## Matching a target minimum direct gap in AlN (zinc blende) through the biaxial strain in the (110) plane

Using PBE+D3(BJ) in Quantum ESPRESSO, I searched for the biaxial strain in the (110) plane at which AlN (zinc blende) has a minimum direct gap of 4.062 eV, within 0.020 eV. For the structures themselves, a prior relaxation with PBE was used. Runs were only possible at -1.6, -0.8, 0, +0.8 and +1.6 %, so the answer is limited to those points.

I began at +0.8 % and got 3.840 eV. To see which way to go from a value that is too low, a second run at +1.6 % is needed. It gives 3.670 eV. The last two results, joined by a straight line, hit the target at roughly -0.24 %. So next is 0 %, giving 4.006 eV. Still short of the target after a step the right way, so the run goes on to -1.6 %. It gives 4.113 eV. Based on a straight line through the previous two runs, about -0.84 % should do it. Running at -0.8 %, the nearest option, gives 4.066 eV. With that, the target is met within tolerance and no further runs are needed.